The aim is to find the share of Cd replaced by Mg that brings the formation energy of Cd3Se2S (Cmc2_1) to -0.86 eV/atom, with a tolerance of 0.03 eV/atom. Runs were done with MACE-MPA-0 in MACE 0.3.16. Calculations can be carried out at 0, 33.3, 66.7, 83.3 and 100 % only.

Starting at 83.3 %, the result is -1.20 eV/atom. Too low a value is obtained. To find the direction, a further run was made at 66.7 %, with a result of -1.08 eV/atom. The linear estimate based on the last two points is about 36 %. Since 33.3 % is the nearest setting that can be used, it was run next and yields -0.86 eV/atom. The result is close enough to the target of -0.86 eV/atom, and three runs were needed in total.